The biaxial strain in the (0001) plane that gives Co (hcp) a chosen volume per atom

At which biaxial strain in the (0001) plane does Co (hcp) have a volume per atom of 10.955 Å³, to within 0.020 Å³? We address this with PBE calculations in the unnamed code. Runs were possible only at the settings -0.8, 0, +0.8 and +1.6 %.

The starting point is 0 %. It gives 10.835 Å³. The result so far is too low. It is known that stretching a crystal usually gives it more volume. The next run therefore uses +1.6 %. It gives 11.090 Å³.

Fitting a straight line to the last two runs points to about +0.75 %. We take +0.8 % as the nearest option. The result is 10.963 Å³. This value meets the target of 10.955 Å³ within the tolerance. The search is complete.